## Adjusting the pressure to set the volume per atom of CoNi2RuSi8 (R-3m)

For CoNi2RuSi8 (R-3m), the aim was to find the pressure at which the volume per atom came to 12.75 Å³, to within 0.04 Å³. This was done by calculations with PBEsol, using CP2K 2026.2. Calculations could be performed at 0, 3, 6, 9 and 12 GPa, and at these settings alone.

At 0 GPa, the first calculation yielded 13.35 Å³.

Because pressure lowers the volume per atom, and the value up to this point was too high, 6 GPa was taken as the next setting. It yielded 12.92 Å³.

A straight line through the last two runs reached the target at about 8.4 GPa. The nearest available setting was 9 GPa, which gave 12.74 Å³.

The result was therefore close enough to the target of 12.75 Å³, and no further runs were made.

The runs described above are listed in the table below in the order in which they were carried out.

```
pressure (GPa)  volume per atom (Å³)
0                              13.35
6                              12.92
9                              12.74
```